At which biaxial strain in the (100) plane would the density of PbZrO3 (P4mm) come to 7.27 g/cm³, within 0.02 g/cm³? This was determined by PBE calculations in CP2K. The workflow allowed runs at 0, +1.2, +2.4 and +3.6 % and at no other settings.

The first run, at 0 %, gave 7.62 g/cm³. The run left the value too high. As stretching a crystal usually lowers its density, the setting was moved to +1.2 %, and the result was 7.49 g/cm³.

A linear estimate from the last two runs put the target at about +3.2 %, so the next run was made at the nearest available setting, +3.6 %. It gave 7.26 g/cm³. With the result within the tolerance around the target of 7.27 g/cm³, the search was complete after three runs.